Which of 12 crystals of space group Pnma has a maximum zone-centre phonon frequency without LO shift of 298.5 cm⁻¹, within 10.0 cm⁻¹? Candidates were calculated one at a time with rVV10 in the unnamed plane-wave code.

The candidates, with their mean nearest-neighbour distance from earlier calculations, were as follows.

| candidate | mean nearest-neighbour distance (Å) |
|---|---|
| SnS | 2.68 |
| Sn2S3 | 2.61 |
| HgO | 2.08 |
| Sb2S3 | 2.56 |
| BiBrO | 2.51 |
| SnSO4 | 1.65 |
| Sc2Se3 | 2.77 |
| GeSe | 2.62 |
| BiSeBr | 2.91 |
| BiTeBr | 3.07 |
| BiSBr | 2.81 |
| Ga2Se3 | 2.45 |

Among crystals of space group Pnma, earlier results had shown that the maximum zone-centre phonon frequency without LO shift was mostly lower where the mean nearest-neighbour distance was larger. The candidates were picked with this in mind. The search began with BiSeBr, which gave 175.2 cm⁻¹. This was too low, so a crystal with a smaller mean nearest-neighbour distance came next: Sc2Se3, whose mean nearest-neighbour distance was 2.77 Å. It gave 257.7 cm⁻¹. Drawing a straight line through the last two results gave a mean nearest-neighbour distance of about 2.70 Å. SnS, at 2.68 Å, was closest among those left and gave 267.5 cm⁻¹. A linear estimate from the last two results pointed to a mean nearest-neighbour distance of about 2.40 Å. The nearest remaining candidate was Ga2Se3 (2.45 Å), which gave 292.4 cm⁻¹. That result was within the tolerance, and the search among the crystals ended with this one.